Identifying which of the crystals of four elements meets a set minimum direct gap

This search looked for a crystal among 13 crystals of four elements whose minimum direct gap was 2.733 eV to within 0.100 eV. Each candidate was calculated separately with PBE in VASP. Values of volume per atom for each candidate, taken from earlier calculations, were as follows.

\begin{tabular}{lr}
\hline
candidate & volume per atom (Å³) \\
\hline
Al5Ga2BN8 (P3m1) & 10.4 \\
Mg3Cd4Se5S2 (R3m) & 27.4 \\
AlInSbP (Pmm2) & 28.0 \\
Y2AlGaO6 (R-3) & 10.9 \\
Zr3Ti2Pb5O15 (R3m) & 14.2 \\
Mg2ZnCdO4 (P4mm) & 11.0 \\
Mg3Zn4Se5S2 (R3m) & 23.9 \\
AlInCu2O4 (Imm2) & 12.2 \\
YSc8InN10 (P-1) & 12.0 \\
Cs2InAuCl6 (Pmn2\_1) & 33.5 \\
Hg3PbTe2Se2 (Pm) & 35.9 \\
Al3Ga3In2N8 (Pm) & 12.3 \\
BaTiAl2O6 (R32) & 11.1 \\
\hline
\end{tabular}

Candidates were picked using a trend seen in earlier results for crystals of four elements, where those with a larger volume per atom mostly showed a smaller minimum direct gap.

The search began with Hg3PbTe2Se2, whose minimum direct gap came out as 0.261 eV. The value was too low. The search moved to a smaller volume per atom with Zr3Ti2Pb5O15 (14.2 Å³), which gave 2.724 eV. Its result lay close enough to the target of 2.733 eV, so this was the crystal that was looked for.